Using PBEsol in GPAW, we calculate the effective electron mass of 12 crystals of 5 elements one by one until one reaches 0.392 mₑ within 0.020 mₑ.

Previous calculations supply the band gap for each candidate, listed here.

```
candidate               band gap (eV)
Na2InH4BrO4 (P4/nmm)            3.334
HfSi2Ge3Sn2O16 (Pmm2)           1.776
Cs2SnPbBr3Cl3 (Pmmm)            0.801
Cs2SnPbBr3Cl3 (Cmmm)            0.686
NaLaTiSnO6 (P4/mmm)             1.945
Cs2AlInBr2Cl4 (I4/mmm)          2.243
LaYScBiO6 (Pm)                  1.991
Ba4ZrHfTi2O12 (I4/mmm)          2.290
Mg2Zn2SiGeO8 (Imm2)             2.460
Cd4SiGe3As4P4 (P1)              0.454
ZnGa2CdCu2S6 (P1)               0.465
Rb3Ge3I6BrCl2 (Cm)              0.466
```

Among crystals of 5 elements, a larger band gap mostly goes with a larger effective electron mass, according to earlier results. The search uses this to pick the next candidate. For ZnGa2CdCu2S6, the first candidate, we obtain an effective electron mass of 0.113 mₑ. The result falls short of the target. We therefore pick HfSi2Ge3Sn2O16, whose band gap is larger at 1.776 eV, and obtain 0.279 mₑ. From a linear estimate, the target lies at a band gap of about 2.668 eV. Among the candidates left, Mg2Zn2SiGeO8 is closest with 2.460 eV, giving 0.301 mₑ. Too low. The next candidate, Na2InH4BrO4, has a larger band gap (3.334 eV) and yields 0.410 mₑ. This crystal meets 0.392 mₑ, and the search concludes.